Which pressure brings the band gap of SrHfO3 (cubic perovskite) to 3.777 eV, within 0.004 eV? PBE calculations in GPAW give the answer. Runs are possible only at 0, 2, 4 and 8 GPa.

A first run at 0 GPa yields 3.730 eV.

The opening run took the outermost setting and fell short of the target. This leaves a single direction open. Moving to 4 GPa gives 3.775 eV.

This is within tolerance of the target, so the search ends.